We had 13 crystals that contain gallium and wanted one with an elastic constant C11 of 46 GPa, give or take 8 GPa. Each candidate took its own MACE-MPA-0 calculation in MACE 0.3.16, one after the other. Earlier calculations had already given us the formation energy of all the candidates. They are listed here.

| candidate | formation energy (eV/atom) |
|---|---|
| Al4Ga3As3P4 (R3m) | -0.49 |
| GaNi5P (P4/mmm) | -0.42 |
| Al3Ga2AsP4 (R3m) | -0.53 |
| GaInBi2O6 (R3) | -1.51 |
| La2ZnGaNi8 (P-6m2) | -0.38 |
| GaCuO2 (P6_3/mmc) | -1.47 |
| ZnGa2GeO6 (P-6m2) | -1.63 |
| NaGa2Cd (Heusler) | -0.03 |
| Mg3GaAu3Sb (R3m) | -0.30 |
| YGaN2 (R-3m) | -0.79 |
| Lu2ScGaS6 (P-6m2) | -1.55 |
| AlGa5BiAs5 (P3m1) | -0.29 |
| LiGa2Au (Heusler) | -0.32 |

We relied on a trend from earlier results for crystals that contain gallium: a higher formation energy mostly came with a lower elastic constant C11. First up was Al4Ga3As3P4. Its elastic constant C11 was 149 GPa. With the result above the target, we chose NaGa2Cd, which had a higher formation energy at -0.03 eV/atom, and got 38 GPa. That matched the target of 46 GPa, and the search ended after two runs.